## Choosing the biaxial strain in the (10-10) plane at which SiBPN4 (R3) attains a required volume per atom

This section looks for the biaxial strain in the (10-10) plane at which the volume per atom of SiBPN4 (R3) comes to 11.7 Å³ (to within 0.1 Å³). The calculations use r2SCAN in the unnamed code. A run may be requested at 0, +1.5, +3 and +4.5 %, but not at any other setting.

We begin at +3 %, which gives 12.3 Å³. The current value is too high. It is known that stretching a crystal usually gives it more volume, so the appropriate next step is +1.5 %, for which the value is 12.0 Å³. The last two points, joined by a straight line, reach the target at about 0.0 %. The closest available setting, 0 %, gives 11.7 Å³. This is within the tolerance of the target, and the search is complete.

Below, the runs just described are listed in the order in which they took place.

```
strain (%)  volume per atom (Å³)
3                           12.3
1.5                         12.0
0                           11.7
```